## Finding the biaxial strain in the (0001) plane that gives ZrHf (WC type) a wanted Fermi velocity

We look for the biaxial strain in the (0001) plane that brings the Fermi velocity of ZrHf (WC type) to 3.094 ×10⁵ m/s, allowing a deviation of 0.006 ×10⁵ m/s. The runs are PBEsol calculations carried out in VASP. Calculations are available only at 0, +1, +2 and +3 %, so the answer has to be chosen from among these settings.

The first run, at 0 %, gives 2.986 ×10⁵ m/s. We started at one end of the available settings, and the value there is too low. Only the settings on the opposite side can help, so the next run uses +2 % and yields 3.061 ×10⁵ m/s.

A straight line through the last two runs reaches the target at about +2.9 %. The nearest available setting is +3 %, which gives 3.097 ×10⁵ m/s. That is close enough to the target, and the search is complete after three runs.